To locate the biaxial strain in the (001) plane that brings the density of Si3GeO8 (Pmmm) to 4.64 g/cm³ (tolerance 0.01 g/cm³), we carried out a series of PBEsol calculations with VASP 6.6.1. Calculations are available only at the following settings: 0, +0.8, +1.6 and +2.4 %.

At 0 %, the calculation gives 4.78 g/cm³. Because stretching a crystal usually lowers its density, a value that is too high indicates on which side the target lies. The next run was therefore made at +0.8 % and yielded 4.71 g/cm³. The straight line through the last two points meets the target at roughly +1.60 %. We therefore ran +1.6 %, the nearest available setting, and obtained 4.65 g/cm³. This lies within the tolerance of the target value, and the search therefore stops here.